The question is which pressure gives Al2Ga2SbAs3 (Fmm2) a change in volume per atom of -1.562 %, within 0.200 %. Runs at several settings with PBEsol in VASP 6.6.1 answer it. For reference, the available settings are 1, 2, 3 and 4 GPa, and no others.

A first run is made at 4 GPa. The result is -5.264 %. Since the first run already used the outermost setting and fell short, only one side of the range is left to try. With 3 GPa, the value comes out at -4.082 %. A linear estimate based on the two most recent runs points to about 0.9 GPa. Running at the nearest setting, 1 GPa, gives -1.458 %. The value is now close enough to -1.562 %, and the search ends after three runs.